Among 9 films with (11-20) faces, one with a surface energy of 0.500 J/m², within 0.070 J/m², is to be found. Candidates are calculated one by one with PET-OMAD-S in UPET.

From earlier calculations we already know the mean nearest-neighbour distance of every candidate. These values are collected in the following table.

| candidate | crystal structure | film | mean nearest-neighbour distance (Å) |
|---|---|---|---|
| GeSn3C2(11-20) | P3m1 | 3.8 Å | 2.1615 |
| GaInSbP(11-20) | R3m | 4.3 Å | 2.4470 |
| BaSn5(11-20) | P6/mmm | 8.0 Å | 3.1203 |
| CuAgBr2(11-20) | R3m | 6.1 Å | 2.4325 |
| GeSiC2(11-20) | R3m | 4.8 Å | 1.6609 |
| ZrSiC2(11-20) | R3m | 6.6 Å | 1.9219 |
| NiS(11-20) | NiAs type | 5.1 Å | 2.2027 |
| HfWCN(11-20) | P3m1 | 7.4 Å | 2.1023 |
| MgCdAsCl(11-20) | P3m1 | 8.8 Å | 2.5073 |

For films with (11-20) faces, earlier results suggest that the surface energy tends to be lower when the mean nearest-neighbour distance is larger. We let this guide the search. Starting with GeSiC2(11-20), we find a surface energy of 1.983 J/m². We are above the target, so we move to NiS(11-20), with a larger mean nearest-neighbour distance of 2.2027 Å. Its result is 0.524 J/m². That matches the target of 0.500 J/m², and the search is complete.